Search for a target effective hole mass among crystals that contain potassium

Which of 15 crystals that contain potassium has an effective hole mass of 1.752 mₑ, within 0.070 mₑ? To answer this, the effective hole mass is computed with MS2, using VASP, for one candidate at a time.

The following table summarizes the band gap of the candidates, as obtained in earlier calculations.

```json
[
  {"candidate": "KAs4BrO6", "structure": "P6/mmm", "band gap (eV)": 3.30},
  {"candidate": "K4Ta3NbS12", "structure": "R3m", "band gap (eV)": 0.72},
  {"candidate": "K2Y2S3O", "structure": "Pm", "band gap (eV)": 2.72},
  {"candidate": "KLiNb2O6", "structure": "R32", "band gap (eV)": 2.14},
  {"candidate": "K3NaSe2O6", "structure": "P-3", "band gap (eV)": 4.69},
  {"candidate": "K3NaW2O6", "structure": "P-3", "band gap (eV)": 2.24},
  {"candidate": "KTaS3", "structure": "R3m", "band gap (eV)": 0.79},
  {"candidate": "K3NaTe2O6", "structure": "P-3", "band gap (eV)": 3.75},
  {"candidate": "K4TaNb3S12", "structure": "R3m", "band gap (eV)": 0.64},
  {"candidate": "KLiNb2O6", "structure": "R3", "band gap (eV)": 3.02},
  {"candidate": "KNbS3", "structure": "R3m", "band gap (eV)": 0.62},
  {"candidate": "KAs4ClO6", "structure": "P6/mmm", "band gap (eV)": 3.66},
  {"candidate": "KLaZr2O6", "structure": "I-42m", "band gap (eV)": 4.01},
  {"candidate": "KTlBr2", "structure": "P-3m1", "band gap (eV)": 3.58},
  {"candidate": "KAs4IO6", "structure": "P6/mmm", "band gap (eV)": 2.74}
]
```

For crystals that contain potassium, earlier results show a general trend: where the band gap is larger, the effective hole mass is mostly larger. This trend guides the choice.

The first calculation is made for K3NaTe2O6 and yields 2.144 mₑ. Since the result is above the target, a crystal with a smaller band gap is chosen next. This is KLiNb2O6 (R3), whose band gap is 3.02 eV, and its result is 1.771 mₑ. That result is within the tolerance, so this is the crystal that was sought.